### The pressure at which Ba2HfO4 (I4/mmm) attains a prescribed maximum zone-centre phonon frequency without LO shift

We determine the pressure for which the maximum zone-centre phonon frequency without LO shift of Ba2HfO4 (I4/mmm) comes to 616.00 cm⁻¹, within 5.00 cm⁻¹, by a sequence of calculations with PBE in Quantum ESPRESSO. At settings other than 0, 4, 8 and 12 GPa, no runs could be done.

The first run, at 0 GPa, gives 522.58 cm⁻¹. The value from the first run is too low, and that run used the extreme setting. Accordingly, the search continues on the one remaining side with 8 GPa, which gives 584.40 cm⁻¹. A straight line through the last two runs reaches the target at about 12.1 GPa. The nearest available setting is 12 GPa, which gives 616.00 cm⁻¹. The result therefore agrees with the target of 616.00 cm⁻¹ within the tolerance, and no further run is needed.